Target: a density of 13.2 g/cm³, within 0.4 g/cm³. Candidates: 8 crystals that contain carbon. Method: PBEsol in VASP 6.6.1, one candidate per run.

Candidates, with their mean atomic mass as already known:

<table>
<tr><th>candidate</th><th>structure</th><th>mean atomic mass (u)</th></tr>
<tr><td>Hf2TaC</td><td>Imm2</td><td>137.5</td></tr>
<tr><td>LuAl2CNO</td><td>R-3m</td><td>45.2</td></tr>
<tr><td>NbSiC</td><td>P4/nmm</td><td>44.3</td></tr>
<tr><td>Na4CaCS</td><td>P-6m2</td><td>25.2</td></tr>
<tr><td>Hf5AlSiC3</td><td>R3m</td><td>98.4</td></tr>
<tr><td>Hf2RuC</td><td>P6_3/mmc</td><td>117.5</td></tr>
<tr><td>Sc3C2Br</td><td>P-3m1</td><td>39.8</td></tr>
<tr><td>Zr2TaNbC2N2</td><td>Pm</td><td>63.5</td></tr>
</table>

The choice of the next candidate follows a trend from earlier results for crystals that contain carbon: where the mean atomic mass is higher, the density is mostly higher as well.

The search starts with LuAl2CNO, which gives 6.4 g/cm³.

The value is too low. The candidate Hf5AlSiC3 has a higher mean atomic mass, 98.4 u, and its result is 10.9 g/cm³.

The last two results define a straight line that reaches the target at a mean atomic mass of about 125.6 u. The next candidate, Hf2RuC (117.5 u), gives 13.3 g/cm³.

With this result inside the tolerance, the crystal is identified and the search is complete after three runs.